The question is which strain along [100] under uniaxial stress gives TiNbSi4 (F222) a uniaxial stress of 1.28 GPa, within 0.30 GPa. It was answered by calculations with SevenNet-l3i5 in SevenNet. Calculations are available only at the following settings: -1.6, -0.8, +0.8 and +1.6 %.

Starting from -1.6 %, the first result is -3.18 GPa. The value so far is too low. Since more stretching needs more tensile stress, the next setting to try is -0.8 %, which gives -1.55 GPa. A straight-line estimate through the last two runs lands at about +0.59 %. Since +0.8 % is the nearest available setting, that was run next, giving 1.46 GPa. That is close enough to the target of 1.28 GPa, and the search ends.